Setting the volume per atom of Ta2O5 (Pbam) through the share of Ta replaced by Nb

Which share of Ta replaced by Nb brings the volume per atom of Ta2O5 (Pbam) to 17.76 Å³ within 0.01 Å³? PBE runs in VASP decide it. Settings other than 0, 25, 50, 75 and 100 % cannot be run.

Start at 75 %, giving 17.80 Å³.

Above target, direction unknown. Second run at 100 %: 17.76 Å³.

That meets the target of 17.76 Å³ within tolerance after two runs. Search complete.